The lattice thermal conductivity at 300 K of SiC (P6_3mc) as a function of biaxial strain in the (10-10) plane

For SiC (P6_3mc), the biaxial strain in the (10-10) plane is sought at which the lattice thermal conductivity at 300 K equals 358 W/(m K) within a tolerance of 5 W/(m K). The lattice thermal conductivity at 300 K is calculated with PBEsol using GPAW. Calculations are available only at -1, -0.5, 0, +0.5 and +1 %.

The first run, at 0 %, gives 414 W/(m K). Since the result exceeds the target and the direction of the dependence is not yet known, a further run follows at −1 %. The result there is 458 W/(m K). A straight line through the two most recent results suggests the target near +1.27 %. The closest available setting is at +1 %, and there the value is 358 W/(m K). This is within the tolerance of the target, and the search ends here.